### Adjusting the strain along [0001] under uniaxial stress to reach a set density in NaLiNbSbS6 (R3)

At which strain along [0001] under uniaxial stress does the density of NaLiNbSbS6 (R3) come to 2.918 g/cm³, within 0.008 g/cm³? This was determined from PET-OMAD-S calculations performed in UPET. Runs are available at 0, +1.5, +3 and +4.5 % and at no other settings.

An initial calculation at 0 % returned 2.984 g/cm³.

The next setting, +3 %, was selected on physical grounds: the value so far was too high, and stretching a crystal usually lowers its density. This run gave 2.905 g/cm³.

The target is enclosed by the results at 0 % and +3 %. The intermediate setting +1.5 % was therefore calculated and returned 2.943 g/cm³.

Although the target of 2.918 g/cm³ is bracketed by the results for +1.5 % and +3 %, two neighbouring settings, neither lies within the tolerance, so the search stops without a match. The closest result is 2.905 g/cm³, obtained with +3 %. Interpolating linearly, the target would be reached at roughly +2.5 %.

For reference, the runs described above are summarised below in chronological order.

```
strain (%)	density (g/cm³)
0	2.984
3	2.905
1.5	2.943
```